The aim was to find which of 10 crystals that contain aluminium had a transverse speed of sound of 3.288 km/s, within 0.080 km/s. The transverse speed of sound was calculated for one candidate at a time with PET-OMAD-S in UPET 0.3.1.

The volume per atom of each candidate was known from earlier calculations and is listed below.

\begin{tabular}{lr}
\hline
candidate & volume per atom (Å³) \\
\hline
AlIn4Sb4As (R3m) & 32.16 \\
Al2AsP (Pmmm) & 16.97 \\
AlGa2SbAs2 (I-4m2) & 24.63 \\
Al4SbAsP2 (P-42m) & 23.02 \\
Ti2NbAl5 (P4/mmm) & 15.75 \\
AlInAs2 (P-4m2) & 25.41 \\
TiAl7Rh3W (P312) & 14.63 \\
ZnAlInSe4 (I-4) & 24.84 \\
Sc2Al2GaN5 (R3m) & 12.13 \\
AlInSbAs (P3m1) & 28.60 \\
\hline
\end{tabular}

The search drew on earlier results for crystals that contain aluminium, in which a larger volume per atom mostly coincided with a lower transverse speed of sound.

For AlGa2SbAs2, the first candidate, the result was 2.593 km/s. Below target, so the search moved to a smaller volume per atom: Al2AsP (16.97 Å³) gave 3.291 km/s. The match was found here, after two runs.